Using r2SCAN in VASP 6.6.1, we calculated the band gap for one candidate at a time in order to find which of 10 crystals of space group P3m1 that contain sulfur reaches 3.34 eV within 0.07 eV.

The table below gives the formation energy of every candidate as known from previous calculations.

| candidate | formation energy (eV/atom) |
|---|---|
| Hg4TeSeS2 | -0.174 |
| Mg3Se2S | -1.522 |
| Cd4Hg2SeS5 | -0.597 |
| MgZnHgS3 | -0.913 |
| Zn6Te2Se3S | -0.729 |
| Cd6SeS5 | -0.786 |
| Cd5HgSe2S4 | -0.678 |
| Hg4Te2SeS | -0.171 |
| Zn4Hg2SeS5 | -0.673 |
| ScAgS2 | -1.434 |

The selection relied on a trend seen in earlier results for crystals of space group P3m1 that contain sulfur, in which a higher formation energy usually accompanies a smaller band gap. Hg4TeSeS2 was calculated first, with a band gap of 0.00 eV. To raise the value, a candidate with a lower formation energy was selected. Mg3Se2S, with -1.522 eV/atom, gave 3.37 eV. As the value lies within the tolerance, this is the crystal sought, found after two runs.